Which of 12 crystals that contain gallium has a Sommerfeld coefficient of 3.5 mJ/(K²·mol of atoms), within 0.7 mJ/(K²·mol of atoms)? The Sommerfeld coefficient is calculated for one candidate at a time with PBEsol+DMFT in w2dynamics 1.1.5 on the bands of Quantum ESPRESSO 7.5. The calculations start from structures relaxed with another method, PBEsol. The DMFT results are for the paramagnetic state at 600 K. Earlier calculations give the quasiparticle mass enhancement of every candidate. These values are collected in the following table.

| candidate | structure | mass enhancement |
|---|---|---|
| Ga2CoNi | P4/mmm | 1.350 |
| Al2GaCo3 | P4/mmm | 1.415 |
| TiGa12 | Im-3 | 1.067 |
| VGaCo2 | Heusler | 1.970 |
| GaCo | CsCl type | 1.494 |
| Mn6AlGa | P4/mmm | 3.410 |
| MnGa4 | Im-3m | 1.652 |
| NbGaN2 | P3m1 | 1.103 |
| GaCoCuRu | P4mm | 1.696 |
| Ga6Mo | Fm-3m | 1.089 |
| BaTiGaIr | F-43m | 1.163 |
| Mn3Ga | P6_3/mmc | 3.370 |

Among crystals that contain gallium, a larger quasiparticle mass enhancement has mostly gone with a larger Sommerfeld coefficient in earlier results. The search uses this to choose among the candidates.

A first calculation for NbGaN2 gives a Sommerfeld coefficient of 1.1 mJ/(K²·mol of atoms). The value lies below the target. A larger quasiparticle mass enhancement is called for, and Al2GaCo3, at 1.415, gives 1.3 mJ/(K²·mol of atoms). The result falls short of the target. We therefore turn to MnGa4, whose quasiparticle mass enhancement of 1.652 is larger. Its value is 3.5 mJ/(K²·mol of atoms). This lies within the tolerance. This crystal is the one that was sought.